Finding the share of Ir replaced by Cu that gives Ir (fcc) a target Young's modulus

At which share of Ir replaced by Cu does the Young's modulus of Ir (fcc) reach 141.73 GPa, within 10.00 GPa? We answer this with PET-OMAD-S calculations in UPET. We can only run the calculation at the following settings: 0, 25, 50, 75 and 100 %.

The first run, at 75 %, gives 174.75 GPa. We are above the target and need a second point to find the direction. At 25 % the result is 312.33 GPa.

The direction was wrong, so we go to the other side, to 100 %, and get 139.19 GPa. This is close enough to 141.73 GPa, so the search is complete after three runs. Interpolated between the runs, exactly 141.73 GPa corresponds to about 98.2 %.